Here the target is a maximum zone-centre phonon frequency without LO shift of 184.8 cm⁻¹, within 20.0 cm⁻¹. There are 10 crystals of space group P2/m to choose from. We work through them one at a time with PET-OMat-S in UPET.

Earlier calculations give the volume per atom of each candidate. They are listed below.

| candidate | volume per atom (Å³) |
|---|---|
| W3MoSi8 | 13.652 |
| MnWB8 | 7.946 |
| TiTa2VGe4 | 17.412 |
| HfNb5 | 18.897 |
| Pb6Te2SeS3 | 30.341 |
| TaNb2C3 | 11.364 |
| MnFe2CoPt2 | 13.513 |
| MnFe2CoNi2 | 11.667 |
| Y2Fe3Ru3Si4 | 15.132 |
| MnFe2CoPd2 | 13.511 |

Earlier work on crystals of space group P2/m helps here. In those crystals, the maximum zone-centre phonon frequency without LO shift mostly falls as the volume per atom rises. So we pick candidates accordingly.

Our first choice is MnFe2CoPt2. The calculation gives 261.6 cm⁻¹. That is too high. So we pick a crystal with a larger volume per atom: Y2Fe3Ru3Si4, whose volume per atom is 15.132 Å³. It gives 448.1 cm⁻¹. Against the rule of thumb, Y2Fe3Ru3Si4 takes us further from the target. The volume per atom is clearly not the only factor. We keep going. A larger volume per atom should bring the value down. So we try HfNb5, at 18.897 Å³. The result is 173.0 cm⁻¹. This is the crystal we were looking for.